Adjustment of strain along [001] under uniaxial stress to reach a specified volume per atom for BaNi2As2 (I4/mmm)

The strain along [001] under uniaxial stress at which the volume per atom of BaNi2As2 (I4/mmm) reaches 19.285 Å³, within 0.008 Å³, is determined from PBEsol calculations performed with the unnamed code. The search was confined to the discrete settings -1.5, 0, +1.5 and +3 %.

At -1.5 %, a value of 19.210 Å³ is obtained. The current value was too low. Given that stretching a crystal usually gives it more volume, a run at 0 % was carried out, and 19.282 Å³ was found. The target of 19.285 Å³ is thus met within the tolerance, and no further runs were required.